For MgO (rock salt), the share of Mg replaced by Ba is sought at which the mean nearest-neighbour distance comes to 2.43 Å, within 0.03 Å. Each run is a calculation with r2SCAN in VASP. The set of settings at which calculations were possible is limited to 0, 25, 50, 75 and 100 %.

The first calculation, at 0 %, gives 2.10 Å.
A value that is too low at an extreme setting leaves only one direction open. Accordingly, 50 % was examined next, and it gave 2.53 Å.
Between 0 % and 50 % the value passes through the target. A calculation at 25 %, inside this range, gives 2.38 Å.
Between the adjacent settings 25 % and 50 % the result passes the target of 2.43 Å, but neither lies within the tolerance. The nearest result is that of 25 %, namely 2.38 Å. By linear interpolation, the target would be reached at about 33 %.

All of the calculations mentioned in the preceding paragraphs are summarised below in chronological order.

```
share replaced (%)  mean nearest-neighbour distance (Å)
0                                                  2.10
50                                                 2.53
25                                                 2.38
```